Selecting one of the crystals of space group Pmmm that contain nitrogen by its shear modulus

The search covers 11 crystals of space group Pmmm that contain nitrogen. The goal is a shear modulus within 1.00 GPa of 54.45 GPa, computed with PET-OMat-S in UPET for one candidate after another. The table lists the formation energy of each candidate, taken from earlier calculations.

| candidate | formation energy (eV/atom) |
|---|---|
| Y3Sc4AlN8 | -1.691 |
| Zr5HfN6 | -1.817 |
| Zr5TiN6 | -1.783 |
| VCr3N4 | -0.591 |
| Y3Sc4InN8 | -1.551 |
| Hf2TiNbN4 | -1.587 |
| Sc3GaN4 | -1.451 |
| Y2Sc3AlN6 | -1.621 |
| Li5MoAsPN | -0.518 |
| YSc2GaN4 | -1.368 |
| Y3Sc4GaN8 | -1.569 |

Earlier results for crystals of space group Pmmm that contain nitrogen show that those with a higher formation energy mostly have a lower shear modulus. This guides the choice.

For Hf2TiNbN4, the first candidate, the calculated shear modulus is 130.94 GPa. To bring the value down, the next choice has a higher formation energy: Li5MoAsPN, with -0.518 eV/atom, giving 54.86 GPa. This crystal is the match, and the search concludes.